Task: find the biaxial strain in the (001) plane at which the volume per atom of RbTl2Bi (Heusler) reaches 36.08 Å³ within 0.03 Å³, using PBE calculations in VASP. The search is restricted to the settings -0.8, 0, +0.8 and +1.6 %.

At -0.8 %: 35.69 Å³.

So far the value is too low, and stretching a crystal usually gives it more volume. This points to +0.8 %, giving 36.07 Å³. The result is close enough to 36.08 Å³, so the search is complete after two runs.